# A target volume per atom in crystals of space group I-4

So we have 9 crystals of space group I-4 to pick from. Target volume per atom: 25.37 Å³, tolerance 0.30 Å³. Calculations are r2SCAN in VASP, one crystal at a time.

We don't have to calculate the mean atomic mass. It's already known for every candidate:

| candidate | mean atomic mass (u) |
|---|---|
| LuHf2TaO8 | 70.07 |
| AlAu2BSe4 | 93.45 |
| ZnCu2GeTe4 | 96.94 |
| ZnCu2GeS4 | 49.17 |
| Si2Ge4SnPb | 84.07 |
| Zn2SiSnSb4 | 95.57 |
| AlInAg2Se4 | 84.18 |
| AlGaCdS4 | 48.19 |
| ZnCu2GeSe4 | 72.62 |

Earlier results for crystals of space group I-4 show a pattern. Those with a higher mean atomic mass mostly have a larger volume per atom. We use that to pick the next candidate. First candidate: Zn2SiSnSb4. Result: 29.52 Å³. Too high. So next we want a lower mean atomic mass. That's AlInAg2Se4, at 84.18 u. It gives 26.28 Å³. Draw a straight line through the last two results. Target at a mean atomic mass of about 80.98 u. So we take Si2Ge4SnPb, whose mean atomic mass is 84.07 u. That gives 25.18 Å³. Good. This is the crystal we wanted.